Which of 8 crystals of space group P4_2/mnm has a lattice parameter a of 4.6409 Å, within 0.0100 Å? The lattice parameter a is calculated with WC in GPAW, one candidate at a time. The candidates are listed with their known mean atomic masses:

```
candidate  mean atomic mass (u)
FeF2                       31.3
WSe2                      113.9
SnO2                       50.2
ZrO2                       41.1
WO2                        71.9
TiO2                       26.6
BeO                        12.5
HfO2                       70.2
```

Previous results show that, for crystals of space group P4_2/mnm, the mean atomic masses and lattice parameters a mostly rise together: a higher mean atomic mass goes with a larger lattice parameter a. The choice was made accordingly.

HfO2 is calculated first: 4.8374 Å. Too high. Next is SnO2, whose mean atomic mass is lower (50.2 u). Result: 4.7605 Å. By the linear estimate, the mean atomic mass should be about 19.1 u. Nearest among the remaining crystals: BeO, 12.5 u, giving 4.6388 Å. The crystal sought is therefore this one. No further candidates were examined.